The search covers 13 films with (001) faces that contain copper, with the aim of finding a surface energy of 0.94 J/m² (tolerance 0.05 J/m²). Candidates were calculated one after another with EAM in LAMMPS 22 Jul 2025. For each candidate, the mean nearest-neighbour distance is available from earlier calculations and is given in the following table.

```
candidate      crystal structure    film  mean nearest-neighbour distance (Å)
Al2Cu(001)                  Immm   8.3 Å                                2.607
Cu(001)                      fcc   5.5 Å                                2.535
AlCu3(001)                  Pmmn  13.7 Å                                2.506
Al4Cu(001)                  Immm   7.0 Å                                2.664
Co2Cu3(001)                 Immm  12.6 Å                                2.500
NiCu5(001)                  P2/m  18.7 Å                                2.528
CuAu2(001)                  C2/c  11.4 Å                                2.653
Co2Cu(001)                  P2/m  18.5 Å                                2.494
CoCu2(001)                I4/mmm  22.0 Å                                2.527
NiCu4(001)                  C2/m   5.4 Å                                2.512
Co2Ni2Cu(001)               Immm  12.4 Å                                2.482
Al5Cu(001)                  P2/m  20.0 Å                                2.650
Ni3CuPt2(001)               P2/m  18.7 Å                                2.519
```

For films with (001) faces that contain copper, earlier results indicate that the surface energy tends to be lower when the mean nearest-neighbour distance is larger. This was used to select the next candidate. The search starts with Cu(001), which gives 1.29 J/m². Too high. Moving to a larger mean nearest-neighbour distance, the next candidate is Al2Cu(001) (2.607 Å), which yields 1.11 J/m². The result is too high. The next candidate, Al5Cu(001), has a larger mean nearest-neighbour distance (2.650 Å) and gives 0.92 J/m². The result matches the target of 0.94 J/m² within the tolerance, so this is the crystal sought.